For GaCdSbSe (R3m), which thickness of a film with (11-20) faces gives a mean nearest-neighbour distance of 2.5442 Å within 0.0007 Å? Calculations with HSE06 in the unnamed code answer this. The calculations cover 6.5, 10.8, 15.1 and 19.4 Å. No other settings are available.

We begin at 15.1 Å and get 2.5503 Å. Too high, and one point cannot show the trend. Second run at 19.4 Å: 2.5542 Å.

The last step went the wrong way. Next is 10.8 Å, on the other side. It gives 2.5440 Å. That meets the target of 2.5442 Å within the tolerance. No further runs are needed.